The task: among 14 films that contain selenium, find a crystal with an electron affinity of 4.26 eV, within 0.06 eV. VASP 6.6.1 with r2SCAN calculates one candidate after another. Before these calculations, the crystal structures were relaxed with PBE.

The table below lists the band gap of every candidate, taken from earlier calculations.

```
candidate	crystal structure	film	band gap (eV)
Pb2TeSe(11-20)	R-3m	4.5 Å	1.6
Zn2SeS(11-20)	R3m	7.9 Å	2.6
Cd2SeS(11-20)	R-3m	7.9 Å	0.6
NaAgSe(110)	–	10 Å, Ag at the surface	0.9
Sn2SeS(100)	Pmn2_1	8.2 Å	1.2
Sb4Te5Se(010)	C2/m	4.2 Å	1.6
Hg2TeSe(11-20)	P3m1	9.1 Å	0.9
MgZnSeS(11-20)	P3m1	8.1 Å	3.1
PbSe(110)	rock salt	11.0 Å	0.3
In2Se3(100)	Imm2	10.4 Å	1.5
Pb6SeS5(010)	C2/m	12.8 Å	1.4
BiSeI(010)	Pnma	8.4 Å	2.2
CdSe(110)	zinc blende	13.1 Å	1.5
In2SeS(100)	Pmn2_1	8.2 Å	1.7
```

To choose among the candidates, the search uses what earlier results show for films that contain selenium, namely that a larger band gap mostly comes with a smaller electron affinity.

1. The first candidate, Pb2TeSe(11-20), gives 3.40 eV.
2. The result lies below the target. We therefore turn to PbSe(110), whose band gap of 0.3 eV is smaller, and obtain 4.27 eV.

So the search ends here, with the crystal it looks for.